Selection of films that contain iron by net spin moment per atom

The question was which of 15 films that contain iron had a net spin moment per atom of 0.455 μB, within 0.070 μB. It was answered by PBEsol calculations in Quantum ESPRESSO, one candidate after another.

Values of the density of states near the Fermi level were available from earlier calculations for all candidates. They are collected in the table below.

```
candidate       crystal structure                    film  DOS within 0.2 eV of the Fermi level (states/eV per atom)
Fe3Ni2(110)                  C2/m                   3.8 Å                                                        1.0
FeCoNi2B2(110)               Fmm2                   5.4 Å                                                        0.9
Fe2CoPt(110)                 Pmmm                   4.2 Å                                                        0.9
Fe2Mo7(111)                     –  8 Å, Fe at the surface                                                        0.7
Fe3Ni(010)                   Cmmm                   5.8 Å                                                        0.9
FeNi3(100)                 I4/mmm                   7.0 Å                                                        1.1
Fe3Co2(001)                I4/mmm                  14.1 Å                                                        0.9
FeO(101)                 P4_2/mmc                   9.7 Å                                                        0.8
Fe2PdRu(110)               P4/mmm                   8.4 Å                                                        1.4
Fe2Co3Ni3(111)                  –  8 Å, Co at the surface                                                        1.0
Fe3Pt(111)             Cu3Au type                   4.2 Å                                                        1.2
FePt(11-20)                  R-3m                   5.4 Å                                                        0.9
InFe2Sb(100)                 P2_1                  10.0 Å                                                        0.7
SrFePdGe2(100)              I-4m2                   6.4 Å                                                        0.6
FeCo(100)                    Cmmm                   4.2 Å                                                        1.4
```

Earlier results for films that contain iron showed that those with a higher density of states near the Fermi level mostly had a larger net spin moment per atom. This guided the choice of candidates.

The first calculation, for Fe3Co2(001), gave a net spin moment per atom of 2.361 μB. The value exceeded the target, so the search moved to a lower density of states near the Fermi level, taking SrFePdGe2(100) (0.6 states/eV per atom). It gave 0.358 μB. Being too low, this pointed to a crystal with a higher density of states near the Fermi level. The choice was Fe2Mo7(111), with 0.7 states/eV per atom, and it gave 0.478 μB. The search ended here, since this crystal was the one being looked for.